The question is which biaxial strain in the (0001) plane brings the minimum direct gap of MoS2 (P6_3/mmc) to 2.342 eV, within 0.010 eV. Calculations with non-SCC DFTB+LJ in DFTB+ 25.1 answer it. These calculations start from structures relaxed with PBE+D3(BJ). Runs are possible only at -1.5, -1, -0.5 and 0 %.

First setting: 0 %. Result: 2.182 eV. The first setting lay at the edge of the range. The resulting value was too low. The search could only continue in one direction. It continued with -0.5 %. The value there is 2.257 eV. A straight line through the last two results points to roughly -1.07 %. The next run uses -1 %, the nearest setting. It yields 2.337 eV. This matches the target within the tolerance. The search ends here.